Search over thickness of a film with (11-20) faces for a wanted band gap of Zn2CdHgS4 (P3m1)

For Zn2CdHgS4 (P3m1), the thickness of a film with (11-20) faces was sought at which the band gap equals 1.54 eV, within 0.04 eV. The answer was obtained from PBEsol calculations in the unnamed plane-wave code. Runs can only be carried out at the following settings: 3.9, 5.9, 7.9 and 9.8 Å.

At 7.9 Å, the first run gave 1.76 eV. Too high a value was obtained, and one run does not show which way to go. A second run at 5.9 Å gave 2.00 eV. Going in the other direction, a run at 9.8 Å was made, giving 1.55 eV. This agrees with the target of 1.54 eV within the tolerance. In total, three runs were made.

Below, each of the runs is listed in the order in which it was done.

\begin{tabular}{lr}
\hline
thickness (Å) & band gap (eV) \\
\hline
7.9 & 1.76 \\
5.9 & 2.00 \\
9.8 & 1.55 \\
\hline
\end{tabular}